A crystal with the wanted shear modulus among crystals that contain phosphorus

Among 11 crystals that contain phosphorus, I'm looking for one whose shear modulus comes to 23.1 GPa, within 0.5 GPa. Method: GFN1-xTB in tblite 0.8.0, one candidate per run.

Here is the volume per atom for each candidate, taken from earlier calculations.

```
candidate     structure  volume per atom (Å³)
B5SbAs2P2         I-4m2                 13.24
Al3In3AsP5         Pmm2                 23.72
In5AsP4              Cm                 26.86
Al2Ga2As3P         Fmm2                 22.47
AlGa3SbP3          P3m1                 23.36
In8As3P5             Pm                 27.09
Al5GaAs3P3         Pmm2                 21.66
Al2Ga2InAsP4         Cm                 22.61
AlGa2In2P5           Cm                 23.42
Al3GaInBP6           Cm                 20.64
In3AsP2          Pmn2_1                 27.04
```

Guide for the choice: in earlier results for crystals that contain phosphorus, those with a larger volume per atom mostly have a lower shear modulus.

First candidate: AlGa3SbP3. Its shear modulus comes out at 27.3 GPa. Too high. Going to a larger volume per atom, I picked Al3In3AsP5 (23.72 Å³), which gives 26.6 GPa. That's too high, so next is a crystal with a larger volume per atom: In5AsP4, at 26.86 Å³. It gives 23.0 GPa. That matches the target of 23.1 GPa, and the search is done after three runs.